## Crystals of two elements: selection of a candidate by effective hole mass

Which of 15 crystals of two elements has an effective hole mass of 0.9 mₑ, to within 0.1 mₑ? To answer this, candidates are calculated one after another with TPSS in VASP.

The minimum direct gap of each candidate is known from earlier calculations and is listed below.

| candidate | structure | minimum direct gap (eV) |
|---|---|---|
| Li2Te | antifluorite | 3.308 |
| CdSe | zinc blende | 0.706 |
| GaAs | zinc blende | 0.431 |
| GeO2 | Pbca | 2.212 |
| Cu2O | Pn-3m | 0.518 |
| SiC | R3m | 3.204 |
| ZnSe | zinc blende | 1.457 |
| AlAs | zinc blende | 2.167 |
| AlAs | wurtzite | 1.948 |
| CdS | zinc blende | 1.236 |
| HfO2 | Pbca | 4.426 |
| Sn3N4 | I-43d | 0.317 |
| HfO2 | Pca2_1 | 4.681 |
| GeC | wurtzite | 2.987 |
| NaI | rock salt | 3.903 |

For crystals of two elements, earlier results indicate that the effective hole mass is mostly larger where the minimum direct gap is larger. This trend is used to choose the next candidate. The first calculation, for GeC, gives 0.5 mₑ. The value is below the target. A larger minimum direct gap is therefore sought, and Li2Te (3.308 eV) is calculated next, giving 0.5 mₑ. As the result falls short of the target, the next candidate should have a larger minimum direct gap. NaI, at 3.903 eV, is chosen and yields 0.8 mₑ. It is thus the crystal that was sought, and the search ends here.